Searching crystals of two elements for a given elastic constant C11

The task: find, among 15 crystals of two elements, a crystal whose elastic constant C11 is 160.9 GPa within 10.0 GPa. We run PET-OMAD-S in UPET 0.3.1, one candidate at a time.

Here is the volume per atom of each candidate, as found in earlier calculations.

```
candidate,structure,volume per atom (Å³)
ScAg,CsCl type,19.31
Mg2Ag,P6_3/mmc,20.18
MgSe,rock salt,20.20
Al3Cu,R-3m,14.69
WSn2,P6_222,19.11
TaCu,P4/mmm,14.50
Al2Pt,antifluorite,17.07
TlHg,CsCl type,26.52
PtSe,rock salt,17.69
AlB2,P6/mmm,8.46
HfO2,Pa-3,11.25
Si9C,R3m,17.99
ZrW2,cubic Laves,18.16
RhSn,NiAs type,18.69
Si7Sn,P3m1,21.58
```

Among crystals of two elements, a larger volume per atom has mostly gone with a lower elastic constant C11 in earlier results. That guides which candidate we try.

1. For ScAg, the first candidate, the elastic constant C11 is 107.4 GPa.
2. Since that is too low, we choose PtSe, with a smaller volume per atom of 17.69 Å³, and obtain 276.0 GPa.
3. Drawing a line through the last two points, the target sits near a volume per atom of 18.80 Å³. RhSn comes closest with 18.69 Å³ and gives 153.8 GPa.

That is close enough to 160.9 GPa. This crystal is the answer, and the search took three runs.